# Locating the biaxial strain in the (001) plane that gives In2Ge2O7 (C2/m) a chosen band gap

The aim is to find the biaxial strain in the (001) plane at which the band gap of In2Ge2O7 (C2/m) reaches 4.96 eV, to within 0.01 eV. Calculations with r2SCAN0 in the unnamed plane-wave code are used for this. The crystal structures had been relaxed beforehand with r2SCAN. The choice of setting is confined to 0, +0.5, +1 and +1.5 %.

At 0 %, the first result is 5.00 eV. An extreme setting was tried first and gave too high a value. The remaining options all lie on one side, so +0.5 % comes next: 4.96 eV. That is close enough to 4.96 eV, and the search finishes here.